The question here is which of 10 films that contain potassium has an ionisation energy of 6.9 eV, within 0.1 eV. We calculate the ionisation energy for one candidate at a time with PBE in GPAW.

From previous calculations, we already know the band gap of every candidate. They are listed below.

| candidate | crystal structure | film | band gap (eV) |
|---|---|---|---|
| KNaCl2(110) | – | 8 Å, K at the surface | 4.36 |
| K2BrCl(11-20) | R-3m | 4.6 Å | 4.22 |
| K2TiF6(10-10) | P-3m1 | 20.2 Å | 4.77 |
| Cs2KScCl6(110) | Fm-3m | 7.8 Å | 4.06 |
| K2Si2Pb2O7(10-10) | P-3 | 14.9 Å | 3.10 |
| CsKTe3(110) | Cmc2_1 | 6.9 Å | 1.09 |
| K3BrCl2(11-20) | P-6m2 | 6.7 Å | 3.95 |
| KF(001) | rock salt | 16.3 Å | 5.18 |
| K2NaCl3(11-20) | P-3m1 | 6.5 Å | 4.10 |
| K2O(0001) | P-3 | 4.5 Å | 0.42 |

To choose among the candidates, we lean on earlier results for films that contain potassium. In those, a larger band gap mostly came with a higher ionisation energy.

First up is K2Si2Pb2O7(10-10), with an ionisation energy of 4.7 eV. That is too low. The next candidate, K2TiF6(10-10), has a larger band gap (4.77 eV) and gives 7.4 eV. A straight line through the last two results puts the target at a band gap of about 4.46 eV. Of the candidates left, KNaCl2(110) comes nearest (4.36 eV), and it gives 5.6 eV. After three runs, the search ends without a hit. The results and the search rule point to a band gap between 4.36 eV and 4.77 eV for the crystal we are after, and no candidate left on the list sits there. Closest result: K2TiF6(10-10), with 7.4 eV.